Searching crystals that contain aluminium for a target effective hole mass

This entry identifies which of 11 crystals that contain aluminium has an effective hole mass of 2.507 mₑ, within 0.090 mₑ. It calculates the effective hole mass for one candidate at a time with r2SCAN in VASP 6.6.1.

The following table gives the band gap of each candidate from earlier calculations.

```
candidate    structure  band gap (eV)
LaLu2AlO6           R3          4.472
Y2Al3B3N8           Pm          1.775
NaAlSi2O6         C2/c          6.357
Al4N3F3             C2          3.765
AlGaIn3P5          R3m          1.202
Al6Sb4AsP           Pm          0.909
Al3AsP2           P3m1          1.693
TiMnAlPt         F-43m          0.474
Al3In2As4P          Cm          1.538
Al3GaFe2            C2          0.327
Al3In3Sb5As       Pmm2          0.769
```

The search relies on a trend from earlier results for crystals that contain aluminium: where the band gap is larger, the effective hole mass is mostly larger as well.

Al3GaFe2 comes first and gives 0.275 mₑ.

Since the value lies below the target, the search picks LaLu2AlO6, whose band gap of 4.472 eV is larger. It gives 2.553 mₑ.

This matches the target of 2.507 mₑ, and the search ends after two runs.